## Search among crystals that contain scandium for a given band gap

To find which of 11 crystals that contain scandium has a band gap of 4.26 eV within 0.08 eV, I calculated the candidates one by one using VASP at the r2SCAN level. The mean atomic mass of each candidate is already known and is listed below.

```json
[
  {"candidate": "YScIn2N4 (Pm)", "mean atomic mass (u)": 52.4},
  {"candidate": "Na2LiScCl6 (Fm-3m)", "mean atomic mass (u)": 31.1},
  {"candidate": "KScZr2O6 (P4/mmm)", "mean atomic mass (u)": 36.2},
  {"candidate": "ScAl2GaSe6 (R3)", "mean atomic mass (u)": 64.2},
  {"candidate": "Sc3InB (Pm-3m)", "mean atomic mass (u)": 52.1},
  {"candidate": "YScN2 (I4_1/amd)", "mean atomic mass (u)": 40.5},
  {"candidate": "ScHf5 (P-62m)", "mean atomic mass (u)": 156.2},
  {"candidate": "Sc5Ga3 (P6_3/mcm)", "mean atomic mass (u)": 54.2},
  {"candidate": "Sc4CuAu3 (Im-3m)", "mean atomic mass (u)": 104.3},
  {"candidate": "Sc3GaN4 (P4/mmm)", "mean atomic mass (u)": 32.6},
  {"candidate": "Sc3HfIr8 (R3m)", "mean atomic mass (u)": 154.3}
]
```

For crystals that contain scandium, earlier results indicate that the band gap is mostly smaller where the mean atomic mass is higher. I chose the candidates accordingly. A first calculation for KScZr2O6 gave 2.03 eV. This is too low, so I turned to a crystal with a lower mean atomic mass: Na2LiScCl6, whose mean atomic mass is 31.1 u. It gave 4.25 eV. Its value matches the target of 4.26 eV within the tolerance, so this is the crystal I was looking for.